Among 13 films that contain gallium, we looked for one with an ionisation energy of 5.372 eV, allowing 0.090 eV, and evaluated the candidates one by one with r2SCAN+rVV10 in the unnamed code.

Earlier calculations give the band gap of each candidate, listed below.

| candidate | crystal structure | film | band gap (eV) |
|---|---|---|---|
| SrAlGaSe4(101) | P4/nbm | 4.8 Å | 2.8 |
| AlGaIn3P5(010) | Cm | 4.0 Å | 2.2 |
| GaP(110) | zinc blende | 3.9 Å | 2.1 |
| Al4GaP5(100) | Imm2 | 7.8 Å | 1.7 |
| Ga3As2P(100) | I-4m2 | 6.0 Å | 0.5 |
| InGaZnO4(11-20) | R3m | 5.0 Å | 1.5 |
| Y2ScGaN4(11-20) | R3m | 4.9 Å | 0.6 |
| Al3GaP2N2(11-20) | P3m1 | 8.7 Å | 1.3 |
| TaGaO4(010) | P2/c | 16.7 Å | 3.8 |
| Na2GaCoO4(010) | C2/m | 7.3 Å | 0.6 |
| GaInAs2(11-20) | P3m1 | 10.4 Å | 1.3 |
| GaAg2BS4(100) | I-4 | 13.7 Å | 1.5 |
| AlGa3PN3(010) | Cm | 5.0 Å | 1.7 |

The choice is guided by earlier results for films that contain gallium, in which a larger band gap mostly came with a higher ionisation energy.

The first candidate is InGaZnO4(11-20), whose ionisation energy comes out as 5.955 eV. Since the result is too high, we chose Al3GaP2N2(11-20), whose band gap is smaller at 1.3 eV, and obtained 5.296 eV. This lies within the tolerance around the target of 5.372 eV, so this crystal is the one sought, found after two runs.